The question is at which biaxial strain in the (0001) plane the volume per atom of SnGeSiC (P3m1) reaches 19.208 Å³, within 0.040 Å³. Calculations with PET-MAD-S 1.6 in UPET answer it. Only the settings 0, +0.8, +1.6 and +2.4 % are available for runs.

The first run, at 0 %, gives 18.499 Å³. The result up to now is too low. The relevant fact is that stretching a crystal usually gives it more volume. This points toward +1.6 %. At +1.6 % the value is 18.982 Å³. Drawing a straight line through the last two results gives about +2.35 %. The closest setting available is +2.4 %. It yields 19.231 Å³. The tolerance is met. The search is complete after three runs.

The runs are summarized below. The rows follow the sequence of calculations.

| strain (%) | volume per atom (Å³) |
|---|---|
| 0 | 18.499 |
| 1.6 | 18.982 |
| 2.4 | 19.231 |